**Crystals that contain tantalum and the search for a wanted formation energy**

We look among 13 crystals that contain tantalum for one whose formation energy equals -0.86 eV/atom to within 0.10 eV/atom. Each candidate in turn receives an r2SCAN calculation in GPAW 26.7.0. For every candidate the mean atomic mass is already known. The table gives it.

```
candidate  structure  mean atomic mass (u)
TaW2CN2         P3m1                 98.11
TaNb3CN3        Pmm2                 64.21
Ta3NbN4         Imm2                 86.47
Ta5Pt3Si8         Pm                107.17
HfTaC2          P2/m                 95.87
ScTaO4          Cmmm                 48.32
Ta6WB7          C2/m                 96.09
TiTaAlRu        P4mm                 89.22
ZrTa6C7         C2/m                 90.07
TiTa2C3        P-3m1                 74.30
TaCoIrRu        Pmmm                133.29
K2TaNbO6        Amm2                 44.80
TiTa5Ru6        P2/m                129.92
```

Among crystals that contain tantalum, a higher mean atomic mass mostly goes with a higher formation energy, as earlier results show. The search uses this relation to choose its candidates.

The search starts with TaW2CN2. Its formation energy is -0.52 eV/atom. Too high a value calls for a lower mean atomic mass. With 90.07 u, ZrTa6C7 fits, and its calculation yields -0.79 eV/atom. This crystal matches the target -0.86 eV/atom and ends the search after two runs.